Runs with PET-OMat-S in UPET search for the pressure that brings the mean nearest-neighbour distance of Si3Sn (P3m1) to 2.3908 Å, within 0.0030 Å. At 0, 1.5, 3 and 6 GPa a run is possible, and at no other setting.

The first run, at 0 GPa, gives 2.4493 Å.

The value so far is too high. Since pressure usually brings the atoms closer together, the next setting is 3 GPa. It gives 2.4173 Å.

From the last two runs, a linear estimate gives roughly 5.5 GPa. 6 GPa is the nearest setting on offer, and it yields 2.3906 Å.

This lies within the tolerance. Done in three runs.

The table gives every run, in order of execution.

```
pressure (GPa)  mean nearest-neighbour distance (Å)
0                                            2.4493
3                                            2.4173
6                                            2.3906
```